At which biaxial strain in the (001) plane does the volume per atom of In4As3P (Pmm2) reach 29.48 Å³, within 0.05 Å³? Calculations with PET-OMat-S in UPET 0.3.1 answer this. Runs are possible only at 0, +1.2, +2.4 and +3.6 %.

The calculation at 0 % comes first. It gives 28.83 Å³. The value so far is too low. We know that stretching a crystal usually gives it more volume. So the next setting is +1.2 %. It gives 29.15 Å³. A linear estimate from the last two runs gives about +2.4 %. The closest setting we can use is +2.4 %. The result is 29.46 Å³. This is within the tolerance of the target value. We stop here after three runs.